Among 9 bismuth-doped crystals, which one has a change in volume per atom of 6.71 % (within 0.09 %)? We compute candidates singly with PBEsol in GPAW. We start from the distance to the site's neighbours of the candidates, which earlier calculations provide and the following table shows.

```
candidate,crystal structure,defect,mean distance to neighbours (Å)
Ge4SnTe3Se2,Cm,"Bi-doped, cell of 30 atoms",2.93
VO2,P4_2/mnm,"Bi-doped, cell of 24 atoms",2.22
Si5Ge3,Pmm2,"Bi-doped, +1.5% biaxial strain in the (001) plane, cell of 32 atoms",2.66
Au2PbP2,Cmcm,"Bi-doped, cell of 30 atoms",3.18
Cd3TeSeS,P3m1,"Bi-doped, −1.5% biaxial strain in the (0001) plane, cell of 24 atoms",2.81
Si5Ge6Sn,Pmm2,"Bi-doped, cell of 24 atoms",2.76
Ge3Sn3N8,R-3m,"Bi-doped, cell of 28 atoms",2.25
SiGe,Cm,"Bi-doped, cell of 32 atoms",2.67
Si3Ge2Sn,P3m1,"Bi-doped, +1% biaxial strain in the (0001) plane, cell of 24 atoms",2.68
```

Among bismuth-doped crystals, a larger distance to the site's neighbours mostly goes with a smaller change in volume per atom, according to earlier results. This guides our choice of candidates. Bi-doped Au2PbP2 comes first. Its change in volume per atom is 0.14 %. We need a smaller distance to the site's neighbours and take Bi-doped Ge3Sn3N8, with 2.25 Å. It returns 2.49 %. The value lies below the target, so the next candidate has a smaller distance to the site's neighbours: Bi-doped VO2 at 2.22 Å, giving 6.76 %. The result satisfies the target 6.71 %, so the search ends here. It takes three runs.